Crystals that contain germanium: screening by density

Target density: 6.1 g/cm³, within 0.3 g/cm³. Candidates: 11 crystals that contain germanium. Calculated one by one, r2SCAN, the unnamed code.

Known mean atomic mass for each candidate:

```
candidate  structure  mean atomic mass (u)
NiPtSiGe        P2_1                  88.6
CaCuGeSe3        P-6                  68.9
TiGe2           Immm                  64.4
Si4GePbN8         Pm                  36.0
MgGeAsN         P3m1                  46.5
GePb       NiAs type                 139.9
TiGe2         P6/mmm                  64.4
Al4GeC2          R3m                  29.2
CsGeBr3         Pnma                  89.1
Si9GeSn2        P31m                  46.9
MnCoIrGe       F-43m                  94.7
```

Earlier results on crystals that contain germanium: mean atomic mass and density mostly rise together. A higher mean atomic mass usually means a higher density. This guides which candidate to try. MnCoIrGe first. Result: 12.1 g/cm³. Over target, so lower mean atomic mass next. Candidate Al4GeC2, mean atomic mass 29.2 u. Result: 3.4 g/cm³. Linear estimate for mean atomic mass: 49.5 u. Si9GeSn2 is closest among those left, with 46.9 u. Value 3.5 g/cm³. Too low a result points to a higher mean atomic mass, and CaCuGeSe3, at 68.9 u, is calculated next, yielding 4.9 g/cm³. From the last two results, a straight line points to a mean atomic mass of about 87.8 u. Ran NiPtSiGe (88.6 u): 10.3 g/cm³. Result: none. Wanted a crystal with a mean atomic mass between 68.9 u and 88.6 u. This follows from the results so far and the rule that guided the search. No remaining candidate has a value there. CaCuGeSe3 was nearest, at 4.9 g/cm³.